A screen of crystals that contain bismuth by minimum direct gap

This page records a search among 11 crystals that contain bismuth for a minimum direct gap of 2.108 eV (tolerance 0.100 eV). Each candidate was calculated individually with HSE06 as implemented in VASP. The geometries were taken from an earlier relaxation performed with r2SCAN.

Each candidate is listed below together with its known mean atomic mass.

| candidate | mean atomic mass (u) |
|---|---|
| NaTi2BiO6 (P4mm) | 42.4 |
| Ca4Bi2O (I4/mmm) | 84.9 |
| YCu3Bi2O6 (C2/m) | 66.1 |
| CsMnBi (P4/nmm) | 132.3 |
| Bi2TeO6 (Cmce) | 71.3 |
| Bi2TeO2 (I4/mmm) | 115.5 |
| Ge3Bi2O9 (P6_3/m) | 55.7 |
| HfCoBi (half-Heusler) | 148.8 |
| KMnBi (P4/nmm) | 101.0 |
| Ag2BiSbO4 (C2) | 76.3 |
| ScIn3Bi2N6 (C2) | 74.3 |

Within crystals that contain bismuth, the mean atomic mass and the minimum direct gap have mostly moved in opposite directions in earlier results, those with a higher mean atomic mass having a smaller minimum direct gap. The next candidate is chosen accordingly.

Starting with Bi2TeO6, the result is 2.815 eV. The value lies above the target. Ca4Bi2O, whose mean atomic mass is higher at 84.9 u, is therefore calculated next and gives 1.772 eV. Linear estimate from the last two points: target at a mean atomic mass of about 80.5 u. Closest remaining candidate: Ag2BiSbO4, at 76.3 u. Result: 2.058 eV. This is the crystal that was looked for, and the search concludes after three runs.